## Choosing among crystals of space group P4/mmm by longitudinal speed of sound

Using UPET with PET-OMat-S, we calculate the longitudinal speed of sound of 10 crystals of space group P4/mmm, one at a time, looking for a value of 4.48 km/s within 0.20 km/s. The table below lists the mean nearest-neighbour distance of every candidate, taken from earlier calculations.

| candidate | mean nearest-neighbour distance (Å) |
|---|---|
| Ba2TaAlO6 | 2.154 |
| Ca2SnPI3 | 3.094 |
| MnCu3 | 2.560 |
| Sc3InN4 | 2.244 |
| LiAl3Ni12 | 2.496 |
| NbGa2Ni9 | 2.526 |
| SrLi4Se2I2 | 2.718 |
| Ca2TiRuO6 | 2.098 |
| HfTaRu4Si4 | 2.471 |
| In4NiCu | 2.710 |

To guide the choice, we rely on earlier results for crystals of space group P4/mmm: where the mean nearest-neighbour distance is larger, the longitudinal speed of sound is mostly lower. We start with Sc3InN4. Its longitudinal speed of sound is calculated to be 8.09 km/s. To bring the value down, we pick a crystal with a larger mean nearest-neighbour distance: SrLi4Se2I2, at 2.718 Å. This gives 3.29 km/s. From a straight line through the two most recent results, we need a mean nearest-neighbour distance of about 2.600 Å. MnCu3, with 2.560 Å, is the closest of the remaining candidates and gives 4.54 km/s. As this falls within the tolerance, the search ends with this crystal, after three runs in total.